# Adjusting share of In replaced by Ga to reach a chosen transverse speed of sound in InN (wurtzite)

Target: a transverse speed of sound of 4.240 km/s for InN (wurtzite), within 0.070 km/s. To get there, the share of In replaced by Ga is changed and each run is calculated in VASP with r2SCAN. The available settings are 0, 25, 50, 75 and 100 %, and no others can be run.

First run at 50 %: 3.440 km/s.

Since the value is too low and the trend is unknown, a test run follows at 100 %: 4.287 km/s. Close enough to 4.240 km/s. Stopped after two runs.